Finding the strain along [0001] under uniaxial stress that gives MoN (P6_3mc) a chosen volume per atom

At which strain along [0001] under uniaxial stress does the volume per atom of MoN (P6_3mc) reach 9.949 Å³, within 0.004 Å³? This section answers the question with r2SCAN+D3(BJ)-ATM calculations in the unnamed plane-wave code. Calculations are available at -3, -2, -1 and 0 % and at no other settings.

The search begins with a run at 0 %, which gives 9.981 Å³. At this point the value is too high. It is known that stretching a crystal usually gives it more volume, so the search moves to -1 %. The result there is 9.947 Å³. With this result close enough to 9.949 Å³, the search ends after two runs.